Selection from crystals that contain gallium by effective electron mass

Calculations with WC in GPAW are made one candidate at a time to find which of 10 crystals that contain gallium has an effective electron mass of 1.1 mₑ, within 0.1 mₑ. The geometries used here had been relaxed with PBEsol. Earlier calculations give the following values of band gap for the candidates.

\begin{tabular}{lr}
\hline
candidate & band gap (eV) \\
\hline
Al2GaP3 (P3m1) & 1.434 \\
LuAlGa2O6 (R3) & 3.124 \\
Al3Ga2BAs6 (P31m) & 0.606 \\
Ba2TaGaO6 (Fm-3m) & 3.906 \\
Ga2InAs2P (I-4m2) & 0.355 \\
ScGaN2 (P3m1) & 2.177 \\
ScAlGa2O6 (R-3) & 3.758 \\
AlGa2InO6 (R3) & 2.616 \\
ScGaCu2O4 (C2/m) & 1.325 \\
AlGaInP3 (P3m1) & 1.080 \\
\hline
\end{tabular}

Earlier results for crystals that contain gallium show that a larger band gap mostly comes with a larger effective electron mass. This trend guides the choice of candidates.

Candidate 1 is Al3Ga2BAs6, and the result is 0.1 mₑ. With the result too low, the search turns to a larger band gap. Ba2TaGaO6, with 3.906 eV, gives 1.1 mₑ. The result agrees with the target of 1.1 mₑ within the tolerance. The search ends with this crystal.